### Finding a crystal with a specified minimum direct gap among crystals of space group R-3m that contain nitrogen

We ask which of 13 crystals of space group R-3m that contain nitrogen has a minimum direct gap of 0.32 eV, within 0.06 eV. We compute the minimum direct gap for one candidate at a time with PBEsol in the unnamed code. The table below lists the known mean atomic mass of each candidate.

```json
[
  {"candidate": "Sc2InBN4", "mean atomic mass (u)": 33.9},
  {"candidate": "Y4InN5", "mean atomic mass (u)": 54.0},
  {"candidate": "MgZn3C4N8", "mean atomic mass (u)": 23.8},
  {"candidate": "Ga4InN5", "mean atomic mass (u)": 46.4},
  {"candidate": "Sc2AlIn2N5", "mean atomic mass (u)": 41.7},
  {"candidate": "GaIn4N5", "mean atomic mass (u)": 59.9},
  {"candidate": "HfGe5N8", "mean atomic mass (u)": 46.7},
  {"candidate": "ZrSi5N8", "mean atomic mass (u)": 24.6},
  {"candidate": "Si5GeN8", "mean atomic mass (u)": 23.2},
  {"candidate": "Ca2NCl", "mean atomic mass (u)": 32.4},
  {"candidate": "YGaN2", "mean atomic mass (u)": 46.7},
  {"candidate": "YSc2Al2N5", "mean atomic mass (u)": 30.3},
  {"candidate": "Ge5SnN8", "mean atomic mass (u)": 42.4}
]
```

The choice of candidates follows a trend in earlier results for crystals of space group R-3m that contain nitrogen. There, a higher mean atomic mass mostly comes with a smaller minimum direct gap.

We compute ZrSi5N8 first and obtain 1.50 eV.

Since the value is above the target, we try Ga4InN5, with a higher mean atomic mass of 46.4 u. This gives 0.90 eV.

The result is too high. We therefore pick a crystal with a higher mean atomic mass: GaIn4N5, at 59.9 u. It gives 0.30 eV.

With this result inside the tolerance, the search identifies this crystal and stops.